### Locating the biaxial strain in its plane at which WMoSe4 (single layer) reaches a target maximum zone-centre phonon frequency without LO shift

Search over biaxial strain in its plane for WMoSe4 (single layer). Goal: maximum zone-centre phonon frequency without LO shift 333.21 cm⁻¹ ± 0.50 cm⁻¹. Each run uses PBEsol in VASP 6.6.1. Runs are available only at 0, +1, +2 and +3 %.

The first run, at 0 %, gives 343.33 cm⁻¹. Run one sat at the edge of the available settings and came out too high. With one side left to search, +2 % is next. Result: 336.82 cm⁻¹. The last two runs, joined by a straight line, put the target near +3.1 %. The run at +3 %, the closest setting available, gives 333.09 cm⁻¹. This meets the target. Result: +3 %, 333.09 cm⁻¹, after three runs.